## Setting the strain along [0001] under uniaxial stress for a target volume per atom in BaAlGeH (P3m1)

Which strain along [0001] under uniaxial stress brings the volume per atom of BaAlGeH (P3m1) to 21.314 Å³, give or take 0.020 Å³? Runs with r2SCAN in GPAW 26.7.0 settle it. The available runs cover -2.25, -1.5, -0.75 and 0 % and nothing in between.

The search opens at 0 %, where the result is 21.661 Å³.
So far the result is too high, and stretching a crystal usually gives it more volume. That points the search toward -0.75 %, where the value becomes 21.548 Å³.
The last two results, joined by a straight line, suggest about -2.30 %. At -2.25 %, the nearest setting on offer, the value is 21.325 Å³.
With the target reached within the tolerance, no further runs are needed. In total the search took three runs.

Here are all the runs from this search, in the order they were carried out.

```json
[
  {"strain (%)": 0, "volume per atom (Å³)": 21.661},
  {"strain (%)": -0.75, "volume per atom (Å³)": 21.548},
  {"strain (%)": -2.25, "volume per atom (Å³)": 21.325}
]
```